Target: a mean nearest-neighbour distance of 1.9601 Å for ScGaO3 (P6_3/mmc), within 0.0020 Å. Setting: biaxial strain in the (11-20) plane. Method: r2SCAN in VASP. Calculations are available only at -2.4, -1.2, 0, +1.2 and +2.4 %.

A first run at 0 % yields 1.9720 Å.

Because stretching a crystal usually moves its atoms apart, a result that is too high points to −1.2 %. That setting gives 1.9588 Å.

This value is close enough to 1.9601 Å. The search is complete after two runs.

An interpolation between the runs places exactly 1.9601 Å at about −1.08 %.